This entry seeks, among 8 crystals of space group R-3 that contain nickel, one with a maximum zone-centre phonon frequency without LO shift of 215 cm⁻¹, within 50 cm⁻¹. The maximum zone-centre phonon frequency without LO shift is calculated for one candidate at a time with PET-OMat-S in UPET 0.3.1.

Each candidate's mean atomic mass, known beforehand, is given in the following table.

```json
[
  {"candidate": "Ni5AuSn6", "mean atomic mass (u)": 100.22},
  {"candidate": "NiWF6", "mean atomic mass (u)": 44.57},
  {"candidate": "MnNiC2O6", "mean atomic mass (u)": 23.36},
  {"candidate": "Hf3Ni4", "mean atomic mass (u)": 110.03},
  {"candidate": "HfNiO3", "mean atomic mass (u)": 57.04},
  {"candidate": "ZnNiC2O6", "mean atomic mass (u)": 24.41},
  {"candidate": "Ba2NiB6O12", "mean atomic mass (u)": 28.10},
  {"candidate": "CrNiC2O6", "mean atomic mass (u)": 23.07}
]
```

Among crystals of space group R-3 that contain nickel, a higher mean atomic mass has mostly gone with a lower maximum zone-centre phonon frequency without LO shift in earlier results, and the search uses this to choose.

1. For Ba2NiB6O12, the first candidate, the calculation gives 1500 cm⁻¹.
2. With the result too high, Hf3Ni4 is chosen for its higher mean atomic mass of 110.03 u. It returns 207 cm⁻¹.

Here the crystal that was looked for is found, and no further candidates are needed.